Using PBEsol in PySCF, we look for the thickness of a film with (110) faces at which InSb (zinc blende) reaches an ionisation energy of 4.56 eV, allowing 0.01 eV either way. We relaxed the structures with PBE first and then ran the calculations on them. The available settings are 7, 9.4, 11.7 and 14.1 Å, and no others can be run.

We start at 11.7 Å and get 4.47 eV.

That falls short of the target. To see which way to go we need a second run, at 7 Å, and it gives 4.56 eV. This is close enough to the target of 4.56 eV, which ends the search after two runs.